## Dependence of the strain normal to the plane of Zn3AlInO6 (R3m) on biaxial strain in the (0001) plane

Calculations with SIESTA at the LDA level are used to find the biaxial strain in the (0001) plane at which Zn3AlInO6 (R3m) has a strain normal to the plane of 0.40 % ± 0.09 %. Calculations are available only at -1, -0.5, +0.5 and +1 %.

Run 1: +1 %, result −0.85 %.

+0.5 % is chosen next. The value so far is too low, and a crystal that is stretched in a plane usually gets thinner across it. The run with +0.5 % gives −0.42 %.

Fitting a straight line to the last two results puts the target near −0.45 %. The run at −0.5 %, the closest available setting, gives 0.44 %.

With 0.44 % at −0.5 %, the target of 0.40 % is met after three runs.